## Finding the biaxial strain in the (001) plane that gives Al4Ga2As3P3 (Pm) the wanted band gap

For Al4Ga2As3P3 (Pm), we want the biaxial strain in the (001) plane at which its band gap equals 1.522 eV within 0.008 eV. Runs with r2SCAN in VASP 6.6.1 settle this. Calculations were possible only at -1.5, -1, -0.5 and 0 %.

At 0 %, the first calculation gives 1.618 eV. Because the starting setting was already at the edge of the range, a result that is too high leaves the search with only one direction to move in. Trying −0.5 % next gives 1.572 eV. A straight line through the last two runs reaches the target at about −1.04 %. The nearest available setting is −1 %, which gives 1.518 eV. Since the result now agrees with the target within the tolerance, no further runs are needed.